The workflow varies the pressure for Ba3Ti2SnO9 (P4/mmm). It stops when the calculated lattice parameter c is within 0.020 Å of 11.866 Å. All runs use rigid-ion Morse in LAMMPS. The available settings are limited to 0, 4, 8 and 16 GPa.

The starting setting is 0 GPa. The calculated value there is 12.046 Å. The value so far is too high. Since pressure usually shortens the lattice parameters, the next setting is taken from the side this points to. That setting is 4 GPa. It gives 11.954 Å. A straight line through the last two runs reaches the target at about 7.8 GPa. The nearest available setting is 8 GPa. The run at 8 GPa gives 11.874 Å. The target of 11.866 Å is reached within the tolerance. The search stops after three runs.

The following table summarizes every run. Rows follow the order in which the runs were made.

| pressure (GPa) | c (Å) |
|---|---|
| 0 | 12.046 |
| 4 | 11.954 |
| 8 | 11.874 |